Adjusting the strain along [001] under uniaxial stress to reach a required volume per atom of TiAlCo2 (P4/mmm)

The aim is to find the strain along [001] under uniaxial stress that brings the volume per atom of TiAlCo2 (P4/mmm) to 11.510 Å³, with a tolerance of 0.008 Å³. Runs were done with LDA in CP2K. Apart from -2.4, -1.6, -0.8 and 0 %, no settings are accessible to the runs.

At 0 %, a value of 11.601 Å³ is obtained.

The value so far is too high. Since stretching a crystal usually gives it more volume, the next run uses -0.8 %, which gives 11.566 Å³.

The linear estimate based on the last two points is about -2.08 %. Since -2.4 % is the nearest setting that can be used, it was run next and yields 11.486 Å³.

From a straight line through the two most recent results, the target should be met near -1.92 %. The run was made at -1.6 %, the nearest possible setting, giving 11.527 Å³.

Between the adjacent settings -2.4 % and -1.6 %, the result passes through the target of 11.510 Å³, but both values miss it by more than the tolerance. The best available setting is therefore -1.6 %, with 11.527 Å³. A linear estimate puts the crossing at about -1.93 %.